We look for the strain along [001] under uniaxial stress at which the band gap of ZnHgSe2 (Cm) reaches 0.636 eV, within 0.004 eV, and answer this with LAK calculations in VASP 6.6.1. We relax the crystal structures with r2SCAN before these calculations. We restrict the search to -1, 0, +1 and +2 %, since the setup allows runs at these settings only.

At +1 %, the first calculation yields 0.669 eV. We are above the target, but one result cannot show the direction. A second run at −1 % gives 0.725 eV. The last two runs define a straight line that meets the target at roughly +2.2 %. We take +2 %, the nearest available setting, and obtain 0.636 eV. The value is close enough to 0.636 eV, so no further runs follow.